### Screening films that contain aluminium for a target work function

The aim here is to find which of 13 films that contain aluminium has a work function of 4.42 eV within 0.04 eV, calculating the work function with PBEsol in GPAW 26.7.0 for one candidate at a time. The table below lists the mean nearest-neighbour distance of each candidate, as known from earlier calculations.

| candidate | crystal structure | film | mean nearest-neighbour distance (Å) |
|---|---|---|---|
| Al3Cu4(100) | C2/m | 12.7 Å | 2.51 |
| ZnAl2(10-10) | CdI2 type | 12.1 Å | 2.70 |
| Al3Cu(010) | C2/m | 5.6 Å | 2.59 |
| NbAl12(001) | Im-3 | 11.4 Å | 2.72 |
| Al3GaTl(001) | – | 12 Å, Tl at the surface | 2.83 |
| Al3Rh(110) | P4/mmm | 4.0 Å | 2.58 |
| Al2CoRu(110) | P4/mmm | 4.1 Å | 2.44 |
| Ta2AlGa(110) | Pmmm | 11.6 Å | 2.76 |
| LiAl(110) | Fd-3m | 11.2 Å | 2.71 |
| SrAl2Ga2(010) | C2/m | 8.8 Å | 2.77 |
| Al2CoPt(010) | Pmc2_1 | 20.6 Å | 2.43 |
| VAlFeCo(110) | F-43m | 4.0 Å | 2.28 |
| Al3Ag(111) | – | 9 Å, Ag at the surface | 2.82 |

The choice of candidates was guided by a trend seen earlier for films that contain aluminium: where the mean nearest-neighbour distance is larger, the work function is mostly smaller.

1. The first calculation, for Al2CoPt(010), gives a work function of 4.88 eV.
2. To bring the value down, the search moves to a larger mean nearest-neighbour distance and takes Al3Cu(010) (2.59 Å), which gives 4.42 eV.

This is the crystal that was sought, and the search ends here.